### Finding a target Young's modulus among crystals that contain scandium

Search among 10 crystals that contain scandium for a Young's modulus of 129.3 GPa, tolerance 10.0 GPa. Each candidate run separately with MACE-MPA-0 in MACE. Volume per atom of the candidates, from earlier calculations:

```
candidate  structure  volume per atom (Å³)
ScTi3O4         Cmmm                  10.3
Sc3TlB         Pm-3m                  20.3
Sr4ScNbS8       C2/m                  25.8
Sc2AlN3       I4/mmm                  10.7
ScNbC2        P4/mmm                  11.9
Y2Sc3N5         Immm                  12.9
Sc2PbB2O7        R32                  17.2
Y2Sc2GaN5        R3m                  12.4
Sc2Ga2P3N     I4/mmm                  16.5
ScGaCu2O4      P-31m                  12.3
```

Earlier results on crystals that contain scandium: as the volume per atom rises, the Young's modulus mostly falls. A larger volume per atom usually means a lower Young's modulus. This guides which candidate to try.

Started with Y2Sc3N5. Got 341.9 GPa.

Over target, so larger volume per atom next. Candidate Sc3TlB, volume per atom 20.3 Å³. Result: 103.5 GPa.

This is below the target, so a crystal with a smaller volume per atom is next: Sc2PbB2O7, with 17.2 Å³. It gives 47.2 GPa.

Sc2PbB2O7 moved away from the target, against the rule of thumb. So volume per atom is not all that counts. Search continues. Under target, so smaller volume per atom next. Candidate Sc2Ga2P3N, volume per atom 16.5 Å³. Result: 126.3 GPa.

The crystal we looked for is found. The search ends.